# The pressure that gives Si4Ge3Sn4C5 (P3m1) a chosen volume per atom

The task is to find a pressure for Si4Ge3Sn4C5 (P3m1). At that pressure, the volume per atom should be 16.215 Å³, within 0.050 Å³. Calculations with rev-vdW-DF2 in VASP 6.6.1 answer this. The settings at which a calculation may be performed are restricted to 0, 1.5, 3 and 6 GPa.

At 0 GPa, the first run yields 17.305 Å³. So far the result was too high. It is known that pressure lowers the volume per atom. That pointed to 1.5 GPa as the next setting. The run gave 16.987 Å³.

The last two runs give a straight line. That line hits the target at roughly 5.1 GPa. So the next run is at 6 GPa. It yields 16.236 Å³. This is within the tolerance. The search ends here.